At what biaxial strain in the (001) plane does the strain normal to the plane of Ba2TaFeO6 (P4/mmm) reach -1.64 %, to within 0.20 %? In this example we answer that question with GAM calculations in VASP. We are limited to a fixed set of settings here, namely -1.6, -0.8, +0.8 and +1.6 %, so no other values can be chosen.

Starting at -1.6 %, we obtain 2.00 %. So far the value is too high. Since a crystal that is stretched in a plane usually gets thinner across it, the next setting to try is -0.8 %, which gives 1.01 %.

Using a linear estimate based on the last two runs, the target should lie at about +1.34 %. We try +1.6 %, the nearest available setting, which gives -1.72 %. That is close enough to the target of -1.64 %, and we can stop.